## Finding the pressure that gives Fe2CoNi3Pt2 (Pmmm) a target mean nearest-neighbour distance

Target: a mean nearest-neighbour distance of 2.5238 Å for Fe2CoNi3Pt2 (Pmmm), within 0.0030 Å. The setting varied is pressure, and each run is carried out with PBEsol in VASP 6.6.1. The permitted settings are fixed at 0, 4, 8 and 16 GPa, and no other values can be requested.

The search begins with a run at 0 GPa. The result is 2.5488 Å. At this point the result is too high. It is known that pressure usually brings the atoms closer together, so the search moves to 8 GPa, obtaining 2.5218 Å.

This lies within the tolerance, so the search ends. Between the runs made, the value of 2.5238 Å itself would be reached at approximately 7.41 GPa.